Which of 17 crystals of three elements has a band gap of 6.6 eV, within 0.4 eV? To answer this, the band gap is computed with G0W0@PBEsol, using VASP, for one candidate at a time. Structural relaxation was done separately, with r2SCAN, before the properties were calculated. The table lists each candidate together with its mean atomic mass, which is already known.

| candidate | structure | mean atomic mass (u) |
|---|---|---|
| InHO2 | Pmn2_1 | 37 |
| Ru4Si3Ge | R3 | 70 |
| WMoN2 | P-6m2 | 77 |
| CaMgSe2 | P4/mmm | 56 |
| NaPF6 | Fm-3m | 21 |
| CdBiO3 | R3 | 74 |
| GaAlAs2 | R3m | 62 |
| K2SnCl6 | Fm-3m | 46 |
| Mg3CdO4 | P-4m2 | 31 |
| LiNbO3 | Amm2 | 30 |
| Na3TlF6 | Fm-3m | 39 |
| MgZnF4 | I4_1md | 28 |
| Ta3NbO10 | Cm | 57 |
| AlInP2 | P3m1 | 51 |
| TiSiO4 | Cmmm | 23 |
| TiSnS4 | P-4m2 | 49 |
| RbCaF3 | cubic perovskite | 37 |

Earlier results for crystals of three elements show that those with a higher mean atomic mass mostly have a smaller band gap. This guides the choice of candidates. Starting with RbCaF3, the search obtains a band gap of 10.1 eV. Since the result is above the target, a crystal with a higher mean atomic mass is chosen next. This is CaMgSe2, whose mean atomic mass is 56 u, and its result is 2.2 eV. From the last two results, a linear estimate puts the target at a mean atomic mass of about 45 u. The best match among the remaining candidates is K2SnCl6, with 46 u. It gives 4.9 eV. The last two results, joined by a straight line, indicate a mean atomic mass of about 40 u. The next candidate is therefore Na3TlF6, whose mean atomic mass of 39 u is closest, and the calculation gives 6.9 eV. This crystal meets the target of 6.6 eV within the tolerance, and the search ends after four runs.